**Screening films that contain arsenic by electron affinity**

The search is for a crystal among 12 films that contain arsenic whose electron affinity is 4.63 eV, within 0.03 eV. Candidates are calculated one at a time with PBEsol in GPAW.

From earlier calculations, the band gaps of the candidates are as follows.

| candidate | crystal structure | film | band gap (eV) |
|---|---|---|---|
| AlGa2As3(11-20) | P3m1 | 4.0 Å | 1.637 |
| AlGa2As2P(11-20) | P3m1 | 8.0 Å | 1.048 |
| ZnPtAs2(11-20) | R3m | 4.0 Å | 0.339 |
| MgGeAs2(110) | I-42d | 8.4 Å | 0.820 |
| Al2InAsP2(11-20) | P3m1 | 10.0 Å | 0.922 |
| AlIn2AsP2(11-20) | P3m1 | 8.2 Å | 1.205 |
| GaAlAs2(11-20) | P3m1 | 4.0 Å | 1.878 |
| Cd2AsP(010) | – | 8 Å, P at the surface | 0.646 |
| Ga3SbAsP(010) | Cm | 8.1 Å | 0.923 |
| AlCdAsSe(11-20) | R3m | 4.1 Å | 2.245 |
| Cd2AsCl(11-20) | R3m | 8.8 Å | 0.850 |
| Mg2AsCl(11-20) | R3m | 4.4 Å | 1.658 |

The choice of candidates rests on earlier results for films that contain arsenic: in these, a larger band gap usually comes with a smaller electron affinity. For Al2InAsP2(11-20), the first candidate, the calculated electron affinity is 4.52 eV. Since the value is too low, MgGeAs2(110) is chosen next for its smaller band gap of 0.820 eV. It yields 4.38 eV. Contrary to the rule of thumb, the result for MgGeAs2(110) moved away from the target. The band gap does not settle the matter, so further candidates follow. To raise the value, a crystal with a smaller band gap is needed. ZnPtAs2(11-20), with 0.339 eV, gives 4.61 eV. This crystal is therefore the one sought, and the search ends.